Screening crystals that contain lithium for a target formation energy

Among 9 crystals that contain lithium, we look for a formation energy of -0.35 eV/atom, within 0.07 eV/atom, and run PBE in CP2K on one candidate at a time. Each candidate already has a calculated volume per atom, shown in the table.

<table>
<tr><th>candidate</th><th>volume per atom (Å³)</th></tr>
<tr><td>Li2HfV (Pmmm)</td><td>17.45</td></tr>
<tr><td>Li4ZrPbO6 (C2)</td><td>10.85</td></tr>
<tr><td>RbLi6BiO6 (R-3m)</td><td>11.47</td></tr>
<tr><td>Li4NbO4 (I4/m)</td><td>11.06</td></tr>
<tr><td>SrLi2Ga2 (I4/mmm)</td><td>22.69</td></tr>
<tr><td>LiZn (Fd-3m)</td><td>14.73</td></tr>
<tr><td>NaLiO (Pnma)</td><td>10.49</td></tr>
<tr><td>LiCu2P2 (I4/mmm)</td><td>14.65</td></tr>
<tr><td>Li6AgBiO6 (R-3m)</td><td>11.04</td></tr>
</table>

Earlier results for crystals that contain lithium show that those with a larger volume per atom mostly have a higher formation energy. This guides the choice of candidates. NaLiO comes first and gives -1.48 eV/atom. The value falls short, so we move to LiCu2P2, with a larger volume per atom of 14.65 Å³. It returns -0.33 eV/atom. This crystal is the one the search looks for, so it ends here.